### Tuning the volume per atom of TaAgO3 (cubic perovskite) by biaxial strain in the (001) plane

The question here is which biaxial strain in the (001) plane gives TaAgO3 (cubic perovskite) a volume per atom of 13.49 Å³, within 0.06 Å³, and we settled it with PET-OMat-S calculations in UPET 0.3.1. The available runs are restricted to 0, +1.5, +3 and +4.5 %, and intermediate settings were not computed.

The search began at 0 %, where the value is 12.77 Å³. The value so far is too low, and since stretching a crystal usually gives it more volume, the next run moved to +1.5 %, which gave 13.06 Å³. The change was in the right direction but too small, and the next run, at +3 %, goes further. It gives 13.37 Å³. Since the value moved toward the target without reaching it, we went on to +4.5 %, which yields 13.68 Å³. None of the available settings gives a result within the tolerance of the target. The target, 13.49 Å³, sits between the results at the adjacent settings +3 % and +4.5 %. The closer one is +3 %, at 13.37 Å³, and linear interpolation places the target at roughly +3.6 %.